Here the question is which of 11 crystals of space group P4/mmm gives a Fermi velocity of 6.9 ×10⁵ m/s. A deviation of 0.3 ×10⁵ m/s is allowed. The Fermi velocity is calculated candidate by candidate, using SCAN in GPAW. A separate method was used for the structures. They were relaxed with PBEsol first. The table lists the mean atomic mass of each candidate. These values are already known.

```
candidate	mean atomic mass (u)
CoPd	83
Ga2FePt	98
TaAl	104
ZrVC2	42
TaAu	189
TeSe	103
Ga2FeAu	98
NaBi	116
CuIr	128
NiCu	61
FePd	81
```

Among crystals of space group P4/mmm, a higher mean atomic mass mostly goes with a higher Fermi velocity. Earlier results show this. We use it to pick the next candidate. The search begins with ZrVC2. The Fermi velocity is 4.3 ×10⁵ m/s. Too low. The next candidate needs a higher mean atomic mass. That is FePd, at 81 u. Its result is 5.5 ×10⁵ m/s. The last two results define a straight line. That line meets the target at a mean atomic mass near 126 u. So CuIr is next, at 128 u. It yields 3.7 ×10⁵ m/s. The result for CuIr moved away from the target. This goes against the rule of thumb. So the mean atomic mass is not all that counts. The search goes on. Next, TaAu was chosen for its higher mean atomic mass of 189 u, since the previous value was too low. It yields 7.1 ×10⁵ m/s. That is close enough to 6.9 ×10⁵ m/s. So this crystal is the answer. It took four runs.